At which pressure does the lattice parameter c of CdSnPbSe3 (I4mm) come to 16.9890 Å, within 0.0300 Å? We answer this with PBEsol calculations in VASP. Only the settings 0, 2, 4 and 8 GPa are available for runs.

At 2 GPa, the first run gives 17.3780 Å. So far the result is too high, and pressure usually shortens the lattice parameters. The search therefore moves to 4 GPa, giving 17.2285 Å.

By a straight line through the last two points, the target lies near 7.2 GPa. At 8 GPa, the closest available, the result is 16.9744 Å. This is close enough to the target, and the search ends after three runs.